## On the choice of biaxial strain in the (001) plane for a given in-plane stress of GeC (rock salt)

The aim is to find the biaxial strain in the (001) plane at which the in-plane stress of GeC (rock salt) reaches 8.5 GPa, within 0.9 GPa. This is determined by a series of r2SCAN calculations in VASP 6.6.1. Calculations are available only at the following settings: -3, -1.5, +1.5 and +3 %.

Starting at +1.5 %, one obtains 4.3 GPa.

So far the value is too low. It is known that more stretching needs more tensile stress. The search therefore moves to +3 %, and the result is 8.4 GPa. With this result inside the tolerance, the search is complete after two runs.